For Sr2TiSnO6 (P4/mmm), which pressure brings the minimum direct gap to 3.49 eV, within 0.01 eV? We calculate it with rSCAN, using VASP 6.6.1. Before these calculations, the structures had been relaxed with PBEsol. Only 0, 3, 6 and 9 GPa are possible settings for a run here.

The first calculation is at 0 GPa, and it gives 3.42 eV. The first run used a setting at the end of the range. Its result was too low. Only settings on one side remain. The next run uses 6 GPa. It gives 3.56 eV. Drawing a line through the last two points puts the target near 3.0 GPa. We take 3 GPa, the closest option, and get 3.49 eV. That is inside the tolerance. No further runs are needed.